Finding a crystal with a chosen maximum zone-centre phonon frequency without LO shift among crystals of space group P4/mmm that contain tungsten

We have 12 crystals of space group P4/mmm that contain tungsten and want one with a maximum zone-centre phonon frequency without LO shift of 188.91 cm⁻¹, give or take 8.00 cm⁻¹. The maximum zone-centre phonon frequency without LO shift is calculated with PBEsol, using VASP 6.6.1, for one crystal at a time. Here are the candidates together with their known mean atomic mass.

```
candidate	mean atomic mass (u)
Al6WMo	55
TiAl6W	49
TaIr2W	187
AgIr2W	169
WMoSi4	65
Ti2CuW	86
TaAl5CuW	70
Nb5WMo4	103
Pt2WMo	167
TaVW2	150
TaW2Mo3	139
Nb3W	116
```

Earlier results for crystals of space group P4/mmm that contain tungsten suggest a trend: a higher mean atomic mass usually comes with a lower maximum zone-centre phonon frequency without LO shift. The choice of candidates follows this trend.

We start with Pt2WMo. Its maximum zone-centre phonon frequency without LO shift is 223.24 cm⁻¹. Since we are above the target, we move to a higher mean atomic mass. The candidate is TaIr2W (187 u), and it gives 190.37 cm⁻¹. The answer is TaIr2W: its 190.37 cm⁻¹ meets the target, and we needed two runs to find it.